We have 10 crystals that contain aluminium and want the one with a band gap of 2.32 eV, allowing 0.09 eV. The band gap is calculated with r2SCAN in VASP 6.6.1 for one candidate at a time. All calculations start from structures relaxed beforehand with PBE. Each candidate comes with a known mean atomic mass, shown in this table.

| candidate | structure | mean atomic mass (u) |
|---|---|---|
| AlGa3Sb3P | Cm | 79.1 |
| AlGaIn2As4 | Pm | 78.3 |
| Y4AlGa3N8 | P-4 | 44.0 |
| YAlO3 | Imma | 32.8 |
| TiTaAl4 | F222 | 56.1 |
| ZnAl2Se4 | Ama2 | 62.2 |
| Sc2AlN3 | C2/m | 26.5 |
| Al3Ga3As4P2 | Cm | 54.3 |
| Al3In3Co2Au2 | Pm | 93.7 |
| Lu2AlGaIn2N6 | Pm | 63.4 |

To choose the next candidate, we use a trend seen in earlier results for crystals that contain aluminium: those with a higher mean atomic mass mostly have a smaller band gap. The first candidate is Al3Ga3As4P2, and its band gap comes out as 1.77 eV. We need a higher result, which points to a lower mean atomic mass. Y4AlGa3N8, with 44.0 u, gives 2.36 eV. We are within the tolerance now, so the search stops here with this crystal after two runs.